Pressure as a control on the Debye temperature of ZrB2 (P6/mmm)

Using PBEsol in VASP, we look for the pressure that brings the Debye temperature of ZrB2 (P6/mmm) to 965.74 K, within 2.00 K. The answer has to come from a fixed set of settings, because runs are possible only at 0, 2.5, 5, 7.5 and 10 GPa.

At 7.5 GPa, our first run yields 975.96 K. That is too high, and one run does not show which way to go, so we try 10 GPa. It gives 985.21 K. A straight line through the last two runs reaches the target at about 4.7 GPa. The nearest available setting is 5 GPa, which gives 966.38 K. This is within the tolerance, so the search stops here.

For reference, the table sets out all the runs so far, from first to last.

```
pressure (GPa)	elastic Debye temperature (K)
7.5	975.96
10	985.21
5	966.38
```